### Searching crystals of space group R3 for a wanted value of lattice parameter c

The target was a lattice parameter c of 13.60 Å, with a tolerance of 0.05 Å, and the candidates were 9 crystals of space group R3. Each run used PBEsol+D3(BJ) in SIESTA and covered a single candidate.

The table below listed the candidates with their mean atomic mass, which was known before the search began.

| candidate | mean atomic mass (u) |
|---|---|
| LuAl3O6 | 35.19 |
| Al3InO6 | 29.18 |
| NaLiBi2O6 | 54.39 |
| Ga3InO6 | 42.00 |
| Al3GaO6 | 24.67 |
| AlGa2InS6 | 47.36 |
| LiAgBi2O6 | 62.88 |
| KLiBi2O6 | 56.00 |
| GaIn3O6 | 51.02 |

The choice was guided by earlier results for crystals of space group R3: among them, a higher mean atomic mass mostly came with a larger lattice parameter c.

A first run was made for LuAl3O6, giving 13.08 Å.

The last value fell short of the target, so AlGa2InS6, with its higher mean atomic mass of 47.36 u, was calculated next, giving 16.63 Å.

The last value exceeded the target, so Ga3InO6, with its lower mean atomic mass of 42.00 u, was calculated next, giving 13.61 Å.

The result was within the tolerance of the target, which identified this crystal as the one sought.